# Solving for the biaxial strain in the (0001) plane at which Pb3SeS2 (P-3m1) reaches a target mean nearest-neighbour distance

The target is a mean nearest-neighbour distance of 2.9686 Å for Pb3SeS2 (P-3m1), within 0.0010 Å. The setting to vary is the biaxial strain in the (0001) plane. Each run uses PBEsol in VASP 6.6.1. Only the following settings can be computed: -3, -2, -1 and 0 %.

At 0 %, the first run yields 2.9768 Å. The value so far is too high. We know that stretching a crystal usually moves its atoms apart. The next setting is therefore −1 %. It gives 2.9679 Å. The result is close enough to 2.9686 Å. No further run is needed. For exactly 2.9686 Å, interpolation gives a setting of about −0.92 %.